At which strain along [001] under uniaxial stress does the density of W3MoSe2S6 (Cm) reach 7.606 g/cm³, within 0.008 g/cm³? We answer this with PBE+D3(BJ) calculations in VASP. The settings available for the runs are -1.6, -0.8, 0, +0.8 and +1.6 %, and no others.

We start at 0 % and get 7.689 g/cm³.
The current value is too high. From physics, stretching a crystal usually lowers its density. That points us to +1.6 %, and the run gives 7.609 g/cm³.
That is within the tolerance, and the search ends after two runs.